The goal is a maximum zone-centre phonon frequency without LO shift of 325 cm⁻¹ for CuSbSO (R3m), give or take 1 cm⁻¹. The question is what pressure gets there. We use PBE calculations in VASP to find out. Runs were possible at a fixed set of settings only. These were 0, 2, 4 and 8 GPa.

A first calculation at 0 GPa gives 304 cm⁻¹. The first run sat at one end of the range of settings, and its value was too low. That leaves only settings on one side. The next run uses 4 GPa. It gives 317 cm⁻¹. Draw a straight line through the last two points. It reaches the target near 6.5 GPa. At 8 GPa, the nearest option, the result is 326 cm⁻¹. This is close enough to the target of 325 cm⁻¹. The search stops after three runs.